For GaP (zinc blende), the biaxial strain in the (001) plane is varied until the density comes to 4.32 g/cm³ within 0.01 g/cm³, with each run calculated by r2SCAN+D4 in VASP. For now, the runs are limited to the settings -3, -2, -1 and 0 %.

A first run at 0 % comes out at 4.17 g/cm³. So far the result is too low. It is known that stretching a crystal usually lowers its density. Following this, the search moves to −1 % and obtains 4.22 g/cm³. The linear estimate through the last two points is about −3.0 %. At −3 %, the nearest setting available, the result is 4.33 g/cm³. That is close enough to 4.32 g/cm³, and the search stops after three runs.